The 8 crystals of space group P-6m2 considered here are calculated one at a time with LAK in VASP 6.6.1, until one gives a Fermi velocity of 3.25 ×10⁵ m/s within 0.20 ×10⁵ m/s.

For each candidate, the mean nearest-neighbour distance has already been calculated. The values are as follows.

| candidate | mean nearest-neighbour distance (Å) |
|---|---|
| Pd2SnBi | 2.849 |
| HfMoN2 | 2.221 |
| ZrTiN2 | 2.214 |
| ZrHfN2 | 2.288 |
| ZrMoN2 | 2.212 |
| HfTaN2 | 2.261 |
| HfTaC2 | 2.271 |
| Pd2BiSb | 2.869 |

The choice is guided by earlier results for crystals of space group P-6m2, in which a larger mean nearest-neighbour distance is mostly accompanied by a higher Fermi velocity.

The search begins with Pd2BiSb, which gives 8.86 ×10⁵ m/s. With the result above the target, HfTaN2 follows, having a mean nearest-neighbour distance of 2.261 Å, which is smaller. Its result is 3.30 ×10⁵ m/s. The result falls within the tolerance of the target, so this is the crystal being sought.